The task was to identify which of 11 crystals of space group F-43m has a formation energy of -1.35 eV/atom within 0.06 eV/atom. The formation energy was computed successively for individual candidates with PBE in VASP 6.6.1.

The mean nearest-neighbour distance of each candidate, known from earlier calculations, is listed in the following table.

\begin{tabular}{lr}
\hline
candidate & mean nearest-neighbour distance (Å) \\
\hline
Ni2CuSn & 2.60 \\
MgHfTlAg & 3.01 \\
Ni2AuSn & 2.71 \\
TaAlAgRu & 2.75 \\
K2MgSnO4 & 2.35 \\
Cd4SiSnO8 & 1.97 \\
MnCoNiSn & 2.62 \\
Ni2AgSn & 2.70 \\
CoNi2Ru & 2.50 \\
ZnSO4 & 1.55 \\
TiCoPtMo & 2.64 \\
\hline
\end{tabular}

For crystals of space group F-43m, earlier results indicate that the formation energy is mostly higher where the mean nearest-neighbour distance is larger. The search made use of this relation.

The first candidate, Ni2AgSn, gives a formation energy of 0.09 eV/atom. As the result exceeds the target, we turned to a crystal with a smaller mean nearest-neighbour distance, namely ZnSO4 (1.55 Å), which yields -1.37 eV/atom. This agrees with the target of -1.35 eV/atom within the tolerance, so this crystal is the one sought, identified after two runs.